### Searching crystals that contain hafnium for a target transverse speed of sound

We are looking among 13 crystals that contain hafnium for one with a transverse speed of sound of 3.024 km/s, give or take 0.050 km/s. Candidates are calculated one by one with PET-OMat-S in UPET 0.3.1.

From earlier calculations, the candidates have the following values of volume per atom:

<table>
<tr><th>candidate</th><th>structure</th><th>volume per atom (Å³)</th></tr>
<tr><td>Hf3IrSi4</td><td>Pm</td><td>16.320</td></tr>
<tr><td>Hf3Ti2NbN6</td><td>Amm2</td><td>10.935</td></tr>
<tr><td>HfAlCu</td><td>half-Heusler</td><td>17.878</td></tr>
<tr><td>HfTi2N3</td><td>I4/mmm</td><td>10.441</td></tr>
<tr><td>HfTiN2</td><td>P4/mmm</td><td>10.778</td></tr>
<tr><td>ZrHf2TiN4</td><td>P2/m</td><td>11.355</td></tr>
<tr><td>ZrHf2WO8</td><td>P-4m2</td><td>11.079</td></tr>
<tr><td>Zr3HfAl2C2</td><td>P3m1</td><td>17.221</td></tr>
<tr><td>HfTa2C3</td><td>P-3m1</td><td>11.610</td></tr>
<tr><td>HfRuN2</td><td>P-3m1</td><td>11.194</td></tr>
<tr><td>Ba2HfTiO6</td><td>P4mm</td><td>14.149</td></tr>
<tr><td>Hf3Ti2CrN6</td><td>Pm</td><td>10.583</td></tr>
<tr><td>HfZnGa</td><td>P-62m</td><td>17.183</td></tr>
</table>

Among crystals that contain hafnium, those with a larger volume per atom mostly have a lower transverse speed of sound, judging by earlier results. That shapes which candidate we try. Starting with Hf3Ti2CrN6, we get a transverse speed of sound of 3.662 km/s. Since the value is too high, we try Ba2HfTiO6, which has a larger volume per atom of 14.149 Å³. Result: 3.580 km/s. Too high. Next is HfZnGa, whose volume per atom is larger at 17.183 Å³, and it gives 2.277 km/s. A linear estimate from the last two points lands at about 15.444 Å³ for volume per atom. The closest remaining candidate is Hf3IrSi4 (16.320 Å³), which gives 2.500 km/s. No hit this time. With a target of 3.024 km/s and the rule we searched by, the volume per atom we need lies between 14.149 Å³ and 16.320 Å³, and none of the untried candidates falls inside it. This is after four runs. The closest value on record is Hf3IrSi4's, 2.500 km/s.